Selection of films with (001) faces that contain oxygen by electron affinity

revTPSS calculations in VASP are used to find, among 9 films with (001) faces that contain oxygen, one with an electron affinity of 6.06 eV. A result within 0.09 eV counts as a match. Candidates are calculated one by one. The crystal structures had been relaxed with r2SCAN before these calculations.

Below is the band gap for every candidate. These values were calculated earlier.

| candidate | crystal structure | film | band gap (eV) |
|---|---|---|---|
| MgTi2O5(001) | Cmcm | 10.0 Å | 2.4 |
| NaIO4(001) | I4_1/a | 11.7 Å | 2.5 |
| SnO2(001) | P4_2/mnm | 6.4 Å | 1.0 |
| SiGeO4(001) | P-42_1m | 11.2 Å | 1.3 |
| Ag4WO4(001) | I4/mmm | 9.7 Å | 1.4 |
| CsClO4(001) | F-43m | 12.1 Å | 6.0 |
| GeO2(001) | rutile | 7.2 Å | 0.9 |
| Al2O3(001) | C2/m | 10.9 Å | 3.0 |
| CaMoO4(001) | I4_1/a | 11.3 Å | 3.5 |

Within films with (001) faces that contain oxygen, the electron affinity is mostly smaller where the band gap is larger. Earlier results show this trend. It guides which candidate comes next. NaIO4(001) is calculated first. It gives 5.80 eV. The result is below the target. The next candidate should have a smaller band gap. MgTi2O5(001), at 2.4 eV, gives 3.61 eV. The run for MgTi2O5(001) went the wrong way. The band gap evidently does not settle the outcome by itself. A smaller band gap is sought next because the value is too low, and GeO2(001), with a band gap of 0.9 eV, gives 6.12 eV. This crystal is the match. The search took three runs.